Target for TiAlBi2O6 (R-3): a mean nearest-neighbour distance of 2.0395 Å, within 0.0020 Å. I vary the biaxial strain in the (0001) plane and calculate each setting with PBEsol in the unnamed plane-wave code. The settings available to me are -1.2, 0, +1.2 and +2.4 %, and no others.

At 0 % the first run gives 2.0266 Å.

Stretching a crystal usually moves its atoms apart. With the current value too low, that points me to +2.4 %, and the run there gives 2.0515 Å.

From a straight line through the last two runs the target should lie at about +1.2 %. At +1.2 %, the closest I can use, I get 2.0387 Å.

The result matches the target of 2.0395 Å closely enough, so I end the search.